## Screening crystals that contain phosphorus by mean nearest-neighbour distance

Using MACE-MPA-0 in MACE 0.3.16, we calculate the mean nearest-neighbour distance of 12 crystals that contain phosphorus one after another until one reaches 2.08 Å within 0.03 Å. We list the known mean atomic mass of all candidates below.

| candidate | structure | mean atomic mass (u) |
|---|---|---|
| Ga2In4AsP5 | Cm | 69 |
| B4PN3 | Pm-3m | 15 |
| Mg4PbAs2P2 | P4/mmm | 57 |
| BeGeP2 | R3m | 36 |
| LiPO3 | R-3c | 17 |
| AlPS4 | I-4 | 31 |
| Ga3AsPN | Cm | 55 |
| AuPO2 | R-3m | 65 |
| GaInP2 | P4/mmm | 62 |
| KMg4As2P | P4/mmm | 40 |
| TaNb3As2P2 | Cm | 84 |
| BaPd2AsP | P4mm | 91 |

In earlier results for crystals that contain phosphorus, the mean nearest-neighbour distance is mostly larger where the mean atomic mass is higher. This guides which candidate we examine next. A first calculation for B4PN3 gives 1.94 Å. To bring the value up, we select AlPS4, whose mean atomic mass of 31 u is higher, and obtain 2.11 Å. This crystal meets the requirement, and no further candidates need checking.